Screening crystals that contain niobium for a target formation energy

This memo tracks a search over 13 crystals that contain niobium. Target formation energy: −0.978 eV/atom, within 0.100 eV/atom. Runs use RPBE in SIESTA, one crystal at a time. The search starts from the known mean atomic mass of each crystal, listed here.

```
candidate,structure,mean atomic mass (u)
ZrNbSi2,Pmmm,60.08
Ti3NbSi8,Pmm2,38.43
NbN,rock salt,53.46
Nb7Co6,R-3m,77.23
Li2TaNbO6,R3,38.37
Nb7Cu6,R-3m,79.36
TiNbMo,I4mm,78.91
NbWMo2,Imm2,117.16
TiTaNbAl9,Fmm2,47.05
TaNbN,P4/nmm,95.95
TaNbO5,Pmn2_1,50.55
NbWMo,I4mm,124.23
K2TaNbO6,P4/mmm,44.80
```

Earlier results for crystals that contain niobium show that a higher mean atomic mass mostly goes with a higher formation energy. This guides the choice.

Run 1 is TaNbO5. The formation energy comes out at −2.733 eV/atom. Too low, so we look for a higher mean atomic mass. TaNbN has 95.95 u. It gives −0.714 eV/atom. Too high. Next is a crystal with a lower mean atomic mass: Nb7Cu6, at 79.36 u. It gives 0.041 eV/atom. For Nb7Cu6 the result moved away from the target. The mean atomic mass is a rough guide only. We continue. Since we're above the target, we try NbN, with its lower mean atomic mass of 53.46 u. It gives −1.004 eV/atom. This is the crystal in question, and the search is done.